**Screening films with (110) faces that contain oxygen for a target band gap**

Using r2SCAN in VASP 6.6.1, we calculate the band gap of 9 films with (110) faces that contain oxygen one at a time until we find one at 2.093 eV, within 0.100 eV. We start from the mean nearest-neighbour distance of each candidate, which earlier calculations provide:

| candidate | crystal structure | film | mean nearest-neighbour distance (Å) |
|---|---|---|---|
| NbO(110) | Pm-3m | 3.9 Å | 2.00 |
| LaSO(110) | Cmce | 13.4 Å | 2.23 |
| NaSbO2(110) | C2/c | 9.2 Å | 2.05 |
| Si2N2O(110) | Cmc2_1 | 4.7 Å | 1.63 |
| BaWO4(110) | I4_1/amd | 5.7 Å | 1.93 |
| MgO(110) | zinc blende | 11.4 Å | 1.93 |
| K2O(110) | antifluorite | 4.5 Å | 2.57 |
| LiInO2(110) | I4_1/amd | 6.1 Å | 1.94 |
| GeO2(110) | I-42d | 9.0 Å | 1.72 |

Earlier results for films with (110) faces that contain oxygen show that those with a larger mean nearest-neighbour distance mostly have a smaller band gap. We use this to guide the choice of candidates. Our first calculation was for Si2N2O(110). Its band gap is 3.956 eV. Since the value is too high, we picked LiInO2(110), which has a larger mean nearest-neighbour distance of 1.94 Å. The result is 2.135 eV. With this value inside the tolerance, the search is complete and this crystal is the answer.